**A target ionisation energy among films with (010) faces**

This search runs through 10 films with (010) faces one by one. It stops at an ionisation energy of 7.06 eV, within 0.08 eV. All calculations use PBEsol in VASP 6.6.1.

Known values of the mean nearest-neighbour distance, from earlier calculations, are as follows:

```
candidate,crystal structure,film,mean nearest-neighbour distance (Å)
GaIn3As2P2(010),Cm,8.3 Å,2.464
AlGaInAs3(010),Imm2,4.1 Å,2.438
Mg3Zn2O5(010),Immm,8.5 Å,2.101
HfSiO4(010),Cmmm,16.3 Å,1.848
V2O5(010),Pmmn,11.5 Å,1.696
ZrTiO4(010),P2_1/m,7.2 Å,1.905
Na2CdSnSe4(010),C2/m,9.9 Å,2.680
Zn2SO(010),Cm,15.6 Å,2.035
MgGeAs2(010),Pna2_1,4.2 Å,2.398
Cd3TeSeS(010),Cm,6.5 Å,2.555
```

Among films with (010) faces, a larger mean nearest-neighbour distance mostly goes with a lower ionisation energy. Earlier results show this. The choice of candidate follows it.

1. Candidate one is AlGaInAs3(010). Result: 5.23 eV.
2. The result is too low. Next is HfSiO4(010), with a smaller mean nearest-neighbour distance (1.848 Å). It gives 7.07 eV.

This crystal fits the requirement. No further candidates are needed.